**Tuning the mean nearest-neighbour distance of WS2 (single layer) through the biaxial strain in its plane**

The aim of this part of the work was to locate the biaxial strain in its plane for which the mean nearest-neighbour distance of WS2 (single layer) equals 2.4137 Å within a tolerance of 0.0010 Å. The calculations were carried out with r2SCAN in GPAW. Since runs are possible only at -2, -1, 0, +1 and +2 %, the answer is restricted to these values.

Starting at 0 %, we obtain 2.4093 Å. It is known that stretching a crystal usually moves its atoms apart. As the current result was too low, this pointed to +1 % as the next setting, and the run there gave 2.4166 Å. The search ended without a suitable setting. The results for the neighbouring settings 0 % and +1 % bracket the target of 2.4137 Å, but neither lies within the tolerance. The closer of the two is +1 %, at 2.4166 Å, and linear interpolation between them places the target at about +0.6 %.